## A chosen maximum zone-centre phonon frequency without LO shift sought among crystals that contain fluorine

The question was which of 12 crystals that contain fluorine has a maximum zone-centre phonon frequency without LO shift of 281.83 cm⁻¹, within 20.00 cm⁻¹. The maximum zone-centre phonon frequency without LO shift was calculated with PBEsol+D3 in SIESTA, for one candidate at a time.

The table below gives the mean nearest-neighbour distance for each candidate, as obtained in earlier calculations.

```
candidate                 mean nearest-neighbour distance (Å)
CdF2 (fluorite)                                         2.332
KPbF3 (cubic perovskite)                                2.562
NaAgF2 (R-3m)                                           2.324
Li4NF (I4_1/a)                                          1.913
CsF (rock salt)                                         2.957
Ag2SiF6 (Fm-3m)                                         1.928
CaF2 (fluorite)                                         2.345
Mg3PbF8 (Pm-3m)                                         2.234
ZnCdF4 (Cmmm)                                           2.054
BaIF (P4/nmm)                                           2.947
BaF2 (fluorite)                                         2.656
CaCdF4 (Pmmn)                                           2.336
```

Earlier results for crystals that contain fluorine show that those with a larger mean nearest-neighbour distance mostly have a lower maximum zone-centre phonon frequency without LO shift, and this was used to guide the choice of candidates. The search was started with Li4NF, which gave 665.28 cm⁻¹. To bring the result down, KPbF3 was taken next, as its mean nearest-neighbour distance of 2.562 Å is larger. It gave 270.19 cm⁻¹. This lies within the tolerance, and the search was stopped after two runs, with this crystal as the result.